The aim is to find the strain along [110] under uniaxial stress for which NiSi (P2_13) has a volume per atom of 11.528 Å³, with a tolerance of 0.005 Å³. Each run is a calculation with PET-OMat-S in UPET. Results can be looked up for the settings 0, +1.5, +3 and +4.5 %, but not for any intermediate setting.

The search begins with a run at +3 %. The result is 11.495 Å³. Given that the value is too low and that stretching a crystal usually gives it more volume, the appropriate next setting is +4.5 %. It yields 11.528 Å³. With this result the target of 11.528 Å³ is met, and the search ends.